On the choice of biaxial strain in the (0001) plane that gives MnS (R-3m) a desired band gap

We ask what biaxial strain in the (0001) plane brings the band gap of MnS (R-3m) to 0.38 eV, allowing a deviation of 0.01 eV. The answer is sought through calculations with PBEsol in GPAW 26.7.0. At our disposal are runs at the settings -0.8, 0, +0.8 and +1.6 % and at no others, and it is within this set that the answer has to be found.

At +1.6 %, the starting point, the result is 0.46 eV. The search began at an end of the available settings, where the result proved too high. With every remaining option on the opposite side, the natural next step was +0.8 %, and it produced 0.38 eV. This lies within the tolerance, and the search ends here.